We sought the biaxial strain in its plane at which the minimum direct gap of Si3H (single layer) reaches 1.12 eV, within 0.03 eV, using BLYP calculations in Quantum ESPRESSO 7.5. Within this study, runs can be made at -2, -1, 0, +1 and +2 % and at no other setting.

At 0 %, the initial calculation yields 1.38 eV. The value exceeds the target, and with a single run the direction is unknown. At -1 %, a second calculation gives 1.54 eV. Linear estimation from the last two results places the target near +1.6 %, so we ran +2 %, which yields 1.05 eV. Between 0 % and +2 % the result crosses the target. At +1 %, the next run gives 1.21 eV. No setting reached the target of 1.12 eV. The neighbouring settings +1 % and +2 % bracket it, but neither result lies within the tolerance. The closest is +2 %, with 1.05 eV, and linear interpolation between the two results places the target at about +1.6 %.